Task: among 10 crystals of space group P3m1, find one with a minimum direct gap of 1.8 eV, within 0.1 eV. Each candidate is calculated separately with WC in GPAW. The crystal structures were relaxed beforehand with PBE, a different method from the one used for these values. The following table gives the mean atomic mass, which is known in advance for all candidates:

```
candidate  mean atomic mass (u)
ZnCd2SeS2                    72
YScGaN3                      41
TiSiC2                       25
MgZnO2                       30
GaAlN2                       31
Ga3AlN4                      37
ScGa2B3N6                    25
ZrSiC2                       36
HfSiC2                       58
ScCuTe2                      91
```

Among crystals of space group P3m1, earlier results show that a higher mean atomic mass mostly goes with a smaller minimum direct gap. We use this to choose the next candidate.

First, ZnCd2SeS2 is calculated, giving 0.5 eV. Since the result is too low, we pick a crystal with a lower mean atomic mass, namely GaAlN2 (31 u), and get 2.5 eV. From a linear estimate based on the last two results, the target lies near a mean atomic mass of 45 u. We take YScGaN3 (41 u) and get 1.8 eV. YScGaN3 meets the target of 1.8 eV with 1.8 eV, after three runs.